A target defect formation energy among carbon vacancies

Calculations with PET-OMat-S+D3(BJ) in UPET are used to find which of 10 carbon vacancies has a defect formation energy of 0.574 eV. Candidates are taken one by one, and a deviation of up to 0.100 eV is accepted.

The table below gives the maximum shift of a host atom of every candidate, taken from earlier calculations.

```
candidate  crystal structure                                                                  defect  max. shift of a host atom (Å)
Si4PbC5                  I-4                               C vacancy (4-fold site), cell of 29 atoms                           0.05
Ga2CS                     Cm  C vacancy, +3.6% biaxial strain in the (10-10) plane, cell of 31 atoms                           0.40
Si3PbC4                 Pmm2                              C vacancy (next to 2 Si), cell of 31 atoms                           0.23
Si7SnC8                   Pm                               C vacancy (site 6 of 8), cell of 31 atoms                           0.08
TiSiC2                  P3m1                     C vacancy (next to 3 Si and 1 Ti), cell of 35 atoms                           0.31
SiC                   P6_3mc                               C vacancy (site 2 of 2), cell of 31 atoms                           0.04
SiSnC2                  P3m1                               C vacancy (site 1 of 6), cell of 35 atoms                           0.14
Si5GeSnC5                 Cm                               C vacancy (site 3 of 3), cell of 35 atoms                           0.44
Si5SnC6                 P3m1                               C vacancy (site 3 of 6), cell of 47 atoms                           0.07
LiH3CS3               Pna2_1                                             C vacancy, cell of 63 atoms                           1.62
```

Among carbon vacancies, a larger maximum shift of a host atom mostly goes with a lower defect formation energy, according to earlier results. The search uses this as a guide.

For a start, the C vacancy in Si5SnC6 is taken. Its defect formation energy is 3.712 eV. Since the value is too high, the C vacancy in Si5GeSnC5 is chosen next for its larger maximum shift of a host atom, 0.44 Å. It gives 0.385 eV. Joining the last two results by a straight line suggests a maximum shift of a host atom of about 0.42 Å. The C vacancy in Ga2CS, at 0.40 Å, is the nearest remaining candidate and gives 0.388 eV. The result is below the target. A crystal with a smaller maximum shift of a host atom is next, the C vacancy in Si3PbC4 at 0.23 Å, and it gives 0.279 eV. For the C vacancy in Si3PbC4 the value went the wrong way, contrary to the rule of thumb. The maximum shift of a host atom alone does not decide the outcome, and the search continues. Since the value is too low, the C vacancy in SiSnC2 is chosen next for its smaller maximum shift of a host atom, 0.14 Å. It gives 0.576 eV. The result meets the target value 0.574 eV. This crystal is the one sought, found after five runs.